This search looks for the strain along [1-100] under uniaxial stress that brings the volume per atom of NbCo2 (P6_3/mmc) to 12.807 Å³ within 0.004 Å³, using MACE with MACE-MPA-0. You can choose from 0, +0.8, +1.6 and +2.4 %. Other settings cannot be run.

At +2.4 %, the first calculation comes out at 12.893 Å³. Running +1.6 % next gives 12.864 Å³. This setting was chosen because the value was too high and stretching a crystal usually gives it more volume. A linear estimate from the last two runs suggests +0.03 %. The nearest setting on offer is 0 %, and it gives 12.805 Å³. The run at 0 % gives 12.805 Å³, which is close enough to 12.807 Å³. That completes the search in three runs.